The question is which of 14 crystals that contain zirconium has a formation energy of −0.5594 eV/atom, within 0.0900 eV/atom. The formation energy is calculated for one candidate at a time with PBEsol in GPAW. Earlier calculations provide the mean nearest-neighbour distance for every candidate. These values are given in the following table.

| candidate | structure | mean nearest-neighbour distance (Å) |
|---|---|---|
| ZrTiO4 | I4_1/a | 1.896 |
| ZrTi2PbS6 | P4/mmm | 2.511 |
| ZrHf4SnO12 | I222 | 1.941 |
| ZrSnPb2O6 | I4mm | 2.134 |
| ZrHfNb2N4 | P3m1 | 2.203 |
| ZrTa2SiC4 | P3m1 | 2.008 |
| ZrTiSn2O6 | R3m | 1.999 |
| Zr3Ru2MoSi3 | Amm2 | 2.565 |
| ZrTaSi4 | F222 | 2.590 |
| ZrPt | CsCl type | 2.868 |
| ZrTi3Si8 | Cm | 2.500 |
| ZrSnO3 | P4mm | 2.087 |
| ZrTiVN3 | P-3m1 | 2.123 |
| Zr2TiN3 | Immm | 2.196 |

Earlier results for crystals that contain zirconium show that those with a larger mean nearest-neighbour distance mostly have a higher formation energy. This guides the choice of candidates.

Beginning with Zr3Ru2MoSi3, the calculation yields a formation energy of −0.9202 eV/atom. Because the result lies below the target, the choice falls on a crystal with a larger mean nearest-neighbour distance, namely ZrTaSi4 (2.590 Å). The calculated value is −0.6152 eV/atom. This satisfies the tolerance, so the crystal is the one sought. The search required two runs in total.